The task is to find the share of Si replaced by In at which PdPtIr2Si4 (Pm) has a lattice parameter a of 5.513 Å, to within 0.008 Å. The lattice parameter a is calculated with PET-OMAD-S in UPET. Calculations can only be carried out at the following settings: 0, 6.25, 12.5 and 25 %.

At 0 %, the first calculation gives 5.419 Å. Next comes 6.25 %, which gives 5.472 Å. It is chosen because the first run, made at the extreme setting, gave a value that was too low, so only settings on the opposite side are left to try.

The linear estimate from the last two runs is about 11.1 %. The closest setting we can use is 12.5 %, and there the result is 5.509 Å. Since this value lies within the tolerance, no further run is needed.